Picking a crystal with a set cohesive energy from crystals of three elements

Among 12 crystals of three elements, which one reaches a cohesive energy of 1.18 eV/atom, within 0.07 eV/atom? Candidates are calculated one by one with Hartree-Fock in VASP. All calculations start from structures already relaxed with HSE06+D3. Already known for every crystal is the mean atomic mass, given in the table below.

| candidate | structure | mean atomic mass (u) |
|---|---|---|
| CSO | R3m | 20.02 |
| InBiSe3 | R3m | 112.14 |
| CuCN | R3m | 29.85 |
| AgCN | R3m | 44.63 |
| AuCN | P6mm | 74.33 |
| AuCN | R3m | 74.33 |
| CuCN | P6mm | 29.85 |
| InBiTe3 | R3m | 141.32 |
| SiSeS | P2/m | 46.37 |
| PNF2 | Cmc2_1 | 20.74 |
| InBiS3 | R3m | 84.00 |
| TeCO | R3m | 51.87 |

To pick the next candidate, it helps that earlier results for crystals of three elements show the cohesive energy mostly falling as the mean atomic mass rises: a higher mean atomic mass tends to mean a lower cohesive energy.

Starting with CuCN (P6mm), the result is 2.92 eV/atom.

To bring the value down, InBiSe3 is next, as its mean atomic mass is higher (112.14 u). The result is 1.16 eV/atom.

This crystal matches 1.18 eV/atom within tolerance, which ends the search.